A Young's modulus of 140.6 GPa, within 4.0 GPa, is sought among 10 crystals of space group I-4. The Young's modulus of each candidate is obtained separately from a MACE-MPA-0 calculation in MACE. Earlier calculations give the volume per atom of each candidate, as listed in the table below.

| candidate | volume per atom (Å³) |
|---|---|
| Al4Sb2AsP | 25.4 |
| MgHgGe2As4 | 26.1 |
| ScTaGe2O8 | 10.3 |
| AlGaAg2Te4 | 31.7 |
| AlGaAg2Se4 | 25.6 |
| MgZnAlCuTe4 | 30.3 |
| LuV2BiO8 | 12.5 |
| AlGaAg2S4 | 22.0 |
| ZnCdSn2Sb4 | 34.1 |
| AlCdCuHgSe4 | 26.1 |

Among crystals of space group I-4, a larger volume per atom has generally gone together with a lower Young's modulus in earlier results, which helps to decide which candidate to try.

1. The first candidate is AlGaAg2Se4, with a calculated Young's modulus of 43.3 GPa.
2. Since the result lies below the target, the next candidate should have a smaller volume per atom. The crystal ScTaGe2O8, with 10.3 Å³, gives 208.5 GPa.
3. Since the result lies above the target, the next candidate should have a larger volume per atom. The crystal Al4Sb2AsP, with 25.4 Å³, gives 83.3 GPa.
4. That is too low, so a crystal with a smaller volume per atom is chosen next: AlGaAg2S4, whose volume per atom is 22.0 Å³. It gives 50.6 GPa.
5. The rule of thumb fails for AlGaAg2S4, whose result lies further from the target than before. Evidently the volume per atom is not the only factor, and the search proceeds. To bring the result up, a crystal with a smaller volume per atom is needed, and LuV2BiO8, with a volume per atom of 12.5 Å³, gives 139.5 GPa.

This result lies within the tolerance, and the crystal is the one sought.